# Search among crystals that contain fluorine for a target band gap

This search looked among 14 crystals that contain fluorine for one with a band gap of 4.325 eV, within 0.300 eV, calculating one candidate after another with SCAN in VASP 6.6.1. The crystal structures had been relaxed with r2SCAN beforehand.

The table below lists the known mean atomic mass of each candidate.

| candidate | mean atomic mass (u) |
|---|---|
| BeF2 (P6_222) | 15.7 |
| K2WOF4 (Cmcm) | 44.3 |
| Rb2KAsCl3F3 (Fmm2) | 44.8 |
| HfVF6 (Fm-3m) | 42.9 |
| CuPbPF (P4/mmm) | 80.2 |
| BaScGeF (P4/nmm) | 68.5 |
| LiNb4O5F (P4/mmm) | 43.4 |
| KBe2BO3F2 (R32) | 17.1 |
| VTlAgF6 (F-43m) | 53.0 |
| KNb4O5F (P4/mmm) | 46.3 |
| Sn2OF5 (C2/m) | 43.6 |
| CaCdBiF (P4/nmm) | 95.1 |
| Mg2SnF6 (P-62m) | 31.3 |
| Cs2PdF6 (Fm-3m) | 54.0 |

Among crystals that contain fluorine, earlier results had shown that the band gap was mostly smaller where the mean atomic mass was higher. The candidates were picked with this in mind.

For KBe2BO3F2, the first candidate, the band gap came out as 6.897 eV. The result was too high. Next came HfVF6, with a higher mean atomic mass of 42.9 u, which gave 2.342 eV. From the last two results, a linear estimate placed the target near a mean atomic mass of 31.7 u. The candidate closest to this, Mg2SnF6 with 31.3 u, gave 4.428 eV. This one fell within the tolerance and was taken as the result of the search for 4.325 eV.